**Screening crystals that contain phosphorus for a chosen density**

Among 12 crystals that contain phosphorus, we look for a density of 5.33 g/cm³ within 0.10 g/cm³. Candidates are run one after another, with MACE-MPA-0 in MACE.

The mean atomic mass of each candidate is already known:

| candidate | mean atomic mass (u) |
|---|---|
| SnPbBiP (R3m) | 141.47 |
| MgSnP2 (I-42d) | 51.24 |
| Ga4InAs2P3 (R3m) | 63.65 |
| Ga4Sb2AsP (Pm) | 78.54 |
| Al2P3H3O9 (P6_3/m) | 17.29 |
| Ga4AsP3 (Amm2) | 55.84 |
| AlGa2AsP4 (P-4m2) | 45.66 |
| CdNi3P (Pm-3m) | 63.89 |
| GaIn4Sb4P (Cm) | 104.70 |
| Al2In2PN3 (Pm) | 44.57 |
| BaCd2P2 (P-3m1) | 84.82 |
| VP2 (P6/mmm) | 37.63 |

Earlier results for crystals that contain phosphorus show that a higher mean atomic mass mostly goes with a higher density. This guides the choice. For MgSnP2, the first candidate, the density is 3.38 g/cm³. Too low. Next is GaIn4Sb4P, whose mean atomic mass is higher, at 104.70 u. The result is 5.34 g/cm³. This is the crystal we wanted. We stop here.